The question here is at which biaxial strain in the (010) plane the mean nearest-neighbour distance of GeSnTe4 (Cmc2_1) reaches 2.8052 Å, to within 0.0010 Å. We answer it with LDA calculations in CP2K 2026.2. Only the settings -0.75, 0, +0.75 and +1.5 % are available for runs.

We start at 0 %, which gives 2.7901 Å. The current value is too low. It is known that stretching a crystal usually moves its atoms apart, so +1.5 % is the sensible next step. The run at +1.5 % gives 2.8053 Å. This meets the target of 2.8052 Å within the tolerance, so no further runs are needed. Interpolated between the runs, the setting for exactly 2.8052 Å is about +1.490 %.